One by one, 12 crystals of space group R3 are calculated with PBE in CP2K, with the goal of finding a maximum zone-centre phonon frequency without LO shift of 535.69 cm⁻¹ within 7.00 cm⁻¹.

For each candidate, the table below lists the volume per atom obtained in earlier calculations.

```
candidate,volume per atom (Å³)
CoNi3Sn4,16.935
Y3GaO6,13.451
GaBi3O6,15.476
Zn2GePbO6,11.514
GaIn2BiO6,13.321
TiZn2GeO6,10.320
Ti2AlCuO6,10.075
Al2GaInO6,10.197
ZnCdSn2O6,12.911
HfZn2GeO6,10.860
MgCdSn2O6,12.839
ScAl2GaO6,9.880
```

The choice of candidates is guided by earlier results for crystals of space group R3, in which a larger volume per atom usually came with a lower maximum zone-centre phonon frequency without LO shift.

For Y3GaO6, the first candidate, the calculated maximum zone-centre phonon frequency without LO shift is 588.72 cm⁻¹.

This is too high, so a crystal with a larger volume per atom is chosen next: GaBi3O6, with a volume per atom of 15.476 Å³. It gives 540.21 cm⁻¹.

That crystal meets the target within the tolerance, so the search concludes here, having taken two runs.